# Among crystals of space group Cmmm that contain molybdenum, a crystal with a given density of states near the Fermi level

Here 9 crystals of space group Cmmm that contain molybdenum are searched for a density of states near the Fermi level of 0.521 states/eV per atom, within 0.020 states/eV per atom, with one candidate at a time calculated by AM05 in VASP. The mean nearest-neighbour distance of each candidate is known from earlier calculations and is listed below.

| candidate | mean nearest-neighbour distance (Å) |
|---|---|
| NbMo3 | 2.6992 |
| Al2Mo | 2.6110 |
| WMo | 2.7159 |
| TiCo2Mo | 2.5716 |
| TaMo3 | 2.7001 |
| TaCo2Mo | 2.6202 |
| AlCo2Mo | 2.5294 |
| NbCo2Mo | 2.6186 |
| Co2WMo | 2.6015 |

Earlier results for crystals of space group Cmmm that contain molybdenum show that those with a larger mean nearest-neighbour distance mostly have a lower density of states near the Fermi level, which guides the choice among these candidates.

First comes Co2WMo, with a density of states near the Fermi level of 0.614 states/eV per atom. Too high a result calls for a larger mean nearest-neighbour distance, and TaCo2Mo, with 2.6202 Å, gives 0.933 states/eV per atom. Here the rule of thumb fails: TaCo2Mo moved the result away from the target, and the mean nearest-neighbour distance is clearly not all that counts. The search proceeds. Next, because the value is too high, comes WMo, whose mean nearest-neighbour distance of 2.7159 Å is larger. Its result is 0.523 states/eV per atom. Since this is within the tolerance of the target value, this crystal is the one that was looked for, found after three runs.